We look for the share of P replaced by N at which GaP (wurtzite) has a density of 5.5 g/cm³. A result within 0.1 g/cm³ of this counts as a match. All runs use PET-OMat-S in UPET. Only the following settings are open to us for calculations: 0, 16.7, 66.7, 83.3 and 100 %. Any answer must come from one of these.

Our first calculation is at 16.7 %, and the result is 4.3 g/cm³. The result is lower than we want, but one run cannot tell us the direction to take. We therefore make a second run at 66.7 %, which gives 5.2 g/cm³. A linear estimate from the last two runs puts the target at about 83 %. The nearest setting we can use is 83.3 %, which gives 5.5 g/cm³. This is within the tolerance, so we stop. In total the search needed three runs.